### Which biaxial strain in the (0001) plane gives Mg2ZnO3 (P-3m1) the wanted minimum direct gap

Question: at which biaxial strain in the (0001) plane does the minimum direct gap of Mg2ZnO3 (P-3m1) reach 5.72 eV, within 0.02 eV? Calculations with PBE0@PBE in GPAW answer it. The calculations use structures relaxed beforehand with r2SCAN. Runs are available only at -2.4, -1.2, 0, +1.2 and +2.4 %.

First run: 0 %, giving 5.61 eV. The result is too low. One point does not give a direction. So the next run is at -1.2 %, giving 5.72 eV. This is within the tolerance. The search ends.